The biaxial strain in the (001) plane is to be found at which ZrTi3Si3Ge (Pm) has a mean nearest-neighbour distance of 2.551 Å, within 0.004 Å. Calculations are done with r2SCAN in VASP 6.6.1. Runs can be performed at the following settings only: -2.4, -1.2, 0, +1.2 and +2.4 %.

A first run at -2.4 % gives 2.494 Å. The value so far is too low. Since stretching a crystal usually moves its atoms apart, -1.2 % was run next. It gave 2.515 Å. A straight line through the last two runs reaches the target at about +0.9 %. The nearest available setting, +1.2 %, gives 2.548 Å. This is within the tolerance of the target, and the search ends.